Calculations with PBEsol in GPAW are used to locate the share of Cd replaced by Cr at which the lattice parameter a of CdO (rock salt) equals 4.69 Å to within 0.01 Å. Runs are available only at 0, 6.25, 12.5 and 25 %.

The search starts at 6.25 %, where the value is 4.67 Å. Since the result lies below the target and the direction of change is not yet known, a second run follows at 12.5 %: 4.65 Å. The last step went the wrong way, so the next run is on the other side, at 0 %. It gives 4.69 Å. The result matches the target of 4.69 Å within the tolerance, so the search stops after three runs.